Which biaxial strain in its plane gives WMoTeS3 (single layer) an effective electron mass of 0.35 mₑ, within 0.01 mₑ? We answer this with GLLB-SC calculations in GPAW 26.7.0. All structures here are relaxed beforehand with r2SCAN. We treat the settings as a discrete list: 0, +0.8, +1.6 and +3.2 %. A run at any value outside this list is not possible.

The first run, at +1.6 %, gives 0.38 mₑ. Too high. With only one run we lack a direction, so we calculate at 0 % and find 0.45 mₑ.

The change goes the wrong way. On the other side, at +3.2 %, we find 0.35 mₑ. That value lies close enough to the target, 0.35 mₑ, and we stop after three runs.